**Finding a crystal with a set Young's modulus among crystals that contain platinum**

This brief looks among 11 crystals that contain platinum for one with a Young's modulus of 92.09 GPa, with a tolerance of 5.00 GPa. Runs use SevenNet-0 in SevenNet 0.13.0, one candidate at a time. For each candidate, the formation energy is already known from earlier calculations:

```
candidate       structure  formation energy (eV/atom)
Fe2NiPt              Cmmm                     -0.0885
Zr3PtSi4               Pm                     -0.7678
PdPtSi       half-Heusler                     -0.7186
CoNiPt               P3m1                      0.0493
Sc2PdPtBi2            R3m                     -0.8953
Ni3PtGe4           Pmc2_1                     -0.3540
PtRuRe2Si2         Pmn2_1                     -0.2709
Ni2Pt2RhRu             C2                      0.0230
Fe5Ni2Pt3          P4/mmm                     -0.1301
FeNi9Pt2             Cmmm                     -0.0124
PtPb3Te2Se2            Pm                     -0.3881
```

For crystals that contain platinum, earlier results show formation energy and Young's modulus mostly rising together: a higher formation energy usually means a higher Young's modulus. I pick candidates accordingly.

My first run is for PdPtSi. The Young's modulus is 112.92 GPa.

The result is above the target. Next is Sc2PdPtBi2, whose formation energy is lower at -0.8953 eV/atom. It gives 51.65 GPa.

The linear estimate from the last two runs is a formation energy near -0.7787 eV/atom. The closest remaining candidate is Zr3PtSi4, at -0.7678 eV/atom. It gives 98.88 GPa.

After three runs, I find no untried candidate with a formation energy between -0.8953 eV/atom and -0.7678 eV/atom, which is the range where the results so far and the search rule place the wanted crystal. The closest result was that of Zr3PtSi4, at 98.88 GPa.